Which biaxial strain in the (0001) plane gives Si3Ge2SnC2 (P3m1) the wanted mean nearest-neighbour distance

The aim is to find the biaxial strain in the (0001) plane at which the mean nearest-neighbour distance of Si3Ge2SnC2 (P3m1) comes to 2.0650 Å, within 0.0010 Å, using PET-MAD-S 1.6 calculations in UPET. The accessible settings are limited to -2, -1, 0, +1 and +2 %, and no intermediate values can be run.

At 0 %, the first run gives 2.0716 Å.

It is known that stretching a crystal usually moves its atoms apart. With the current value too high, the search moves to −1 %, and the run returns 2.0652 Å. Here the result falls within the tolerance, which concludes the search.